Question: what biaxial strain in the (100) plane gives ZnAlInTe2S2 (C2) a minimum direct gap of 0.75 eV, within 0.01 eV? Runs at several settings with LDA in Quantum ESPRESSO 7.5 answer it. The crystal structures were relaxed beforehand with r2SCAN, a different method from the one used for these values. The available settings are -1.6, -0.8, 0, +0.8 and +1.6 %. Runs at other values are not possible.

Run 1 is at 0 %. It gives 0.82 eV. Too high. One run alone does not tell which way to move, so a second run follows at +1.6 %, giving 0.75 eV. With this, the target 0.75 eV is met within the tolerance. The search is complete.